Which of 12 crystals that contain phosphorus has a band gap of 2.16 eV, within 0.04 eV? We calculate the band gap with PBEsol0 in VASP, one candidate at a time. The geometries are those relaxed beforehand with PBEsol. The mean atomic mass of every candidate is already known:

```
candidate           mean atomic mass (u)
Al4Sb3P (P-43m)                       63
AlInP2 (R3m)                          51
Ga5SbAs2P2 (I-4m2)                    68
AlBPN (I2_12_12_1)                    21
RuP2 (Pnnm)                           54
FeP2 (Pnnm)                           39
GaP (zinc blende)                     50
AlGaInP3 (Cm)                         51
Ga5Sb3AsP (R3m)                       82
AlGaP2S8 (C2)                         35
AlGaP2Se8 (C2)                        66
AlGaInP3 (P3m1)                       51
```

In crystals that contain phosphorus, a higher mean atomic mass usually comes with a smaller band gap, according to earlier results. The search relies on this.

The first candidate is FeP2, with a band gap of 2.34 eV. The result exceeds the target. We move to a higher mean atomic mass and pick GaP (50 u), which gives 2.86 eV. For GaP, the value moves the wrong way. The mean atomic mass alone does not settle the outcome. Since the value is too high, we choose Al4Sb3P, whose mean atomic mass is higher at 63 u. Its result is 2.16 eV. This crystal meets the target of 2.16 eV. The search ends after three runs.